## A search over films that contain tin for a chosen value of surface energy

The question is which of 15 films that contain tin reaches a surface energy of 0.57 J/m², within 0.06 J/m². We answer it by calculating one candidate after the other with r2SCAN in the unnamed code.

Earlier calculations give the following values of mean nearest-neighbour distance for the candidates.

<table>
<tr><th>candidate</th><th>crystal structure</th><th>film</th><th>mean nearest-neighbour distance (Å)</th></tr>
<tr><td>Nb4Sn3(101)</td><td>I4/mmm</td><td>3.5 Å</td><td>2.705</td></tr>
<tr><td>BeSnSb2(110)</td><td>I-42d</td><td>19.2 Å</td><td>2.543</td></tr>
<tr><td>AuSn(10-10)</td><td>NiAs type</td><td>18.8 Å</td><td>2.815</td></tr>
<tr><td>SiSn2C(11-20)</td><td>R3m</td><td>5.8 Å</td><td>2.108</td></tr>
<tr><td>Ca2SnO4(100)</td><td>Pbam</td><td>5.7 Å</td><td>2.105</td></tr>
<tr><td>MoSiSn(0001)</td><td>P3_212</td><td>9.3 Å</td><td>2.557</td></tr>
<tr><td>BeSnAs2(110)</td><td>I-42d</td><td>11.9 Å</td><td>2.337</td></tr>
<tr><td>ScAuSn(110)</td><td>half-Heusler</td><td>16.1 Å</td><td>2.767</td></tr>
<tr><td>GeSn5C4(11-20)</td><td>R3m</td><td>7.5 Å</td><td>2.186</td></tr>
<tr><td>CdSn4Se5(100)</td><td>I4/m</td><td>14.0 Å</td><td>2.743</td></tr>
<tr><td>SnPbTeS(11-20)</td><td>R3m</td><td>6.6 Å</td><td>2.717</td></tr>
<tr><td>Ge2SnO6(001)</td><td>C2/c</td><td>10.6 Å</td><td>1.791</td></tr>
<tr><td>MgSn2Pb2Se5(010)</td><td>Imm2</td><td>12.0 Å</td><td>2.754</td></tr>
<tr><td>CuAgSn(001)</td><td>I4/mmm</td><td>6.4 Å</td><td>2.684</td></tr>
<tr><td>CuAuSn2(11-20)</td><td>P-6m2</td><td>10.8 Å</td><td>2.617</td></tr>
</table>

To choose the next candidate, we use a trend seen in earlier results for films that contain tin: where the mean nearest-neighbour distance is larger, the surface energy is mostly lower. The search opens with Nb4Sn3(101). Its surface energy is 1.69 J/m². This is too high, so we turn to a crystal with a larger mean nearest-neighbour distance: ScAuSn(110), whose mean nearest-neighbour distance is 2.767 Å. It gives 1.45 J/m². The value lies above the target. Moving to a larger mean nearest-neighbour distance, we calculate AuSn(10-10), whose mean nearest-neighbour distance is 2.815 Å, and get 0.60 J/m². This crystal meets the requirement, which completes the search.